**Selecting among crystals that contain indium by band gap**

We look for a crystal with a band gap of 0.67 eV, within 0.06 eV, among 14 crystals that contain indium. Candidates are calculated one at a time with r2SCAN, using the unnamed code. Previous calculations provide the mean nearest-neighbour distance for all candidates, summarised here.

```
candidate,structure,mean nearest-neighbour distance (Å)
Ga4InP5,R3m,2.37
AlInAs2,P3m1,2.52
GaIn5Sb6,P3m1,2.79
AlIn2AsP2,Cm,2.45
In2SbAs,P-4m2,2.71
Ga7In,I4/mmm,2.89
InP,WC type,2.79
In4SbP3,P-43m,2.61
In6SbAsP4,C222,2.60
Ga2In5N7,R3m,2.06
GaIn3P4,P3m1,2.48
Er3InN,Pm-3m,2.58
InNi3N,Pm-3m,2.08
InAu,P4/nmm,2.78
```

The selection is guided by a trend seen in earlier results for crystals that contain indium: a larger mean nearest-neighbour distance mostly comes with a smaller band gap. First, Ga7In is calculated, giving 0.00 eV. That is too low. A candidate with a smaller mean nearest-neighbour distance is needed, so Er3InN (2.58 Å) comes next and gives 0.00 eV. The result is below the target. We therefore move to a crystal with a smaller mean nearest-neighbour distance, namely Ga4InP5 (2.37 Å), which gives 1.52 eV. A linear estimate puts the target at a mean nearest-neighbour distance of about 2.49 Å. Of the remaining crystals, GaIn3P4 comes closest with 2.48 Å, and its calculation gives 0.87 eV. A linear estimate from the last two results places the target near a mean nearest-neighbour distance of 2.51 Å. The closest remaining candidate is AlInAs2 (2.52 Å), which gives 0.86 eV. Summary of the search: no match was found. The mean nearest-neighbour distance of the wanted crystal is expected to lie between 2.52 Å and 2.58 Å, based on the values obtained so far and the selection rule. The untried candidates all fall outside this range. The closest computed value is 0.86 eV, for AlInAs2.